Screening crystals that contain silicon by density

We calculate the density of 13 crystals that contain silicon one after the other with SevenNet-l3i5+D3(BJ) in SevenNet, until a value lies within 0.10 g/cm³ of 3.35 g/cm³. The mean atomic mass of each candidate, known beforehand, is listed here.

| candidate | mean atomic mass (u) |
|---|---|
| Si2CSO (Cc) | 23 |
| Sr3TaIn3Si2O14 (P321) | 46 |
| Si2GeSnO8 (P2/m) | 31 |
| SiGeN2O (Cm) | 29 |
| MgSiO3 (C2/c) | 20 |
| Ca2TiSiO6 (P4/mmm) | 25 |
| Zr2SiGeO8 (Pmm2) | 34 |
| SiGeO4 (P-6m2) | 27 |
| SnSiO4 (Cmmm) | 35 |
| HfSiO4 (P2) | 45 |
| TiSi4C5 (R3m) | 22 |
| SiC (zinc blende) | 20 |
| ZrSiGe2O8 (Cmm2) | 33 |

Within crystals that contain silicon, earlier results link a higher mean atomic mass to a higher density in most cases. Candidates are chosen with this in mind.

For Si2GeSnO8, the first candidate, the density comes out at 5.60 g/cm³.

To bring the value down, SiC is chosen for its lower mean atomic mass of 20 u. It yields 3.24 g/cm³.

Since the value is below the target, the next candidate has a higher mean atomic mass: TiSi4C5 at 22 u, giving 3.40 g/cm³.

This crystal fits the requirement within the tolerance, which completes the search after three runs.